The goal is to find the biaxial strain in its plane that brings the electron affinity of Ga5InTe6 (single layer) to 3.443 eV, with a tolerance of 0.020 eV. Each run is an r2SCAN calculation in GPAW 26.7.0. You can only run the calculation at the following settings: -2.4, -1.2, 0, +1.2 and +2.4 %.

At 0 %, the first calculation gives 3.507 eV.
That is too high. One run does not show which way to go, so the second run is at +2.4 %. It gives 3.714 eV.
Fitting a straight line through the last two runs gives about −0.7 % for the target. The next run is therefore at −1.2 %, the nearest available setting, and gives 3.441 eV.
That meets the target of 3.443 eV within the tolerance, and the search ends.